**Selecting from crystals that contain zirconium by formation energy**

Which of the 9 crystals that contain zirconium has a formation energy of -0.52 eV/atom, within 0.05 eV/atom? We calculate the formation energy of one candidate after another with PET-OMat-S in UPET.

For reference, the table lists the mean nearest-neighbour distance of each candidate, taken from earlier calculations.

```
candidate   structure  mean nearest-neighbour distance (Å)
ZrHfTaN3         P3m1                               2.2364
ZrTa2Co8Ir         Cm                               2.5641
Zr3W2N5         P-6m2                               2.2218
ZrCoSi4          Amm2                               2.4669
Zr2Nb3C2N3        R3m                               2.2439
Zr3HfN4          Imm2                               2.2810
ZrGa2            Cmmm                               2.7929
ZrNb2CN2       I4/mmm                               2.2102
ZrNbSi4          F222                               2.6134
```

Since earlier results for crystals that contain zirconium show that a larger mean nearest-neighbour distance mostly comes with a higher formation energy, we choose the next candidate with this in mind. We start with Zr3HfN4 and obtain a formation energy of -1.77 eV/atom. The result is too low, so we pick ZrGa2, which has a larger mean nearest-neighbour distance of 2.7929 Å. Its calculation gives -0.57 eV/atom. This crystal satisfies the target of -0.52 eV/atom, which ends the search.